Which of the crystals of three elements has the required mean nearest-neighbour distance

This search goes through 10 crystals of three elements one at a time, calculating the mean nearest-neighbour distance with PET-OMat-S in UPET 0.3.1, until one reaches 2.446 Å within 0.030 Å.

The candidates with their known mean atomic mass:

| candidate | structure | mean atomic mass (u) |
|---|---|---|
| Si3SnC4 | P3m1 | 31.4 |
| Pt2MoSi3 | Pmc2_1 | 95.1 |
| Cd3Br4F2 | I4/mmm | 77.2 |
| NiPt7Si8 | Pm | 103.1 |
| In2PN | P3m1 | 68.7 |
| Cd5Se2S3 | I-4m2 | 81.6 |
| Ga3In4Sb7 | R3m | 108.6 |
| Sc2BN3 | P6_3mc | 23.8 |
| CrAgO2 | R-3m | 48.0 |
| WMoSi | P3m1 | 102.6 |

Earlier results for crystals of three elements suggest that the mean nearest-neighbour distance is mostly larger where the mean atomic mass is higher, and the search uses this as a guide.

The search starts with Sc2BN3, giving 1.834 Å. Since the value falls short, we chose Cd3Br4F2, with a higher mean atomic mass of 77.2 u, and obtained 2.452 Å. This meets the target of 2.446 Å, so it is the crystal in question.